## On the biaxial strain in the (001) plane at which Si2Ge3Sn (I-4m2) attains a prescribed strain normal to the plane

For Si2Ge3Sn (I-4m2), the aim is a strain normal to the plane of -1.184 %, within 0.100 %, and the quantity to be varied is the biaxial strain in the (001) plane. The calculations were carried out at the PBEsol level in VASP. Calculations are, however, available only at -1.5, -0.75, +0.75 and +1.5 %, so the answer must be drawn from these settings alone.

We begin at -1.5 %, which gives 1.201 %. -0.75 % is the setting taken next. The reasoning is straightforward: the value is at present too high, and a crystal that is stretched in a plane usually gets thinner across it. At -0.75 % the calculation gives 0.605 %. Drawing a straight line through the two most recent results, one expects the target at roughly +1.50 %. At +1.5 %, the nearest available setting, the value is -1.232 %. With the target met to within the tolerance, nothing further is required.